Which of these 12 point defects in crystals that contain arsenic has a change in volume per atom of 0.711 %, within 0.100 %? We calculate the change in volume per atom one candidate at a time with r2SCAN in VASP 6.6.1. Earlier calculations give the distance to the site's neighbours of each candidate. The table below lists them.

```
candidate    crystal structure                      defect  mean distance to neighbours (Å)
AlGa2Sb2As                P3m1  Cd-doped, cell of 24 atoms                           2.7147
Al6As5P                     Pm  Zn-doped, cell of 24 atoms                           2.4312
In4Sb3As                 P-43m  Pb-doped, cell of 32 atoms                           2.9172
Al2Ga4As3P3               P3m1  Si-doped, cell of 36 atoms                           2.4070
YAsO4                   I4_1/a  Ca-doped, cell of 24 atoms                           2.4198
GaIn3AsN3                   Pm                    16.7% Cd                           2.2311
Ga6SbAs5                  P31m  Be-doped, cell of 36 atoms                           2.3122
GaBAsP                     R3m   S-doped, cell of 28 atoms                           2.2396
Ga5InSb4As2               P3m1  Se-doped, cell of 36 atoms                           2.6673
In4AsP3                  I-42m  Ge-doped, cell of 32 atoms                           2.6134
In3SbAs2                 I-4m2  Sn-doped, cell of 30 atoms                           2.7579
MgSnAsP             I2_12_12_1  In-doped, cell of 32 atoms                           2.5971
```

The choice follows a trend seen for point defects in crystals that contain arsenic. Earlier results show that a larger distance to the site's neighbours mostly comes with a larger change in volume per atom.

1. The first calculation, for Se-doped Ga5InSb4As2, gives a change in volume per atom of 0.906 %.
2. Above the target, so a smaller distance to the site's neighbours is next: In-doped MgSnAsP with 2.5971 Å. Result: 0.062 %.
3. The linear estimate from the last two results is a distance to the site's neighbours of about 2.6511 Å. Of those left, Ge-doped In4AsP3 is nearest at 2.6134 Å: 0.735 %.

That matches the target 0.711 % within the tolerance, so this is the crystal we wanted.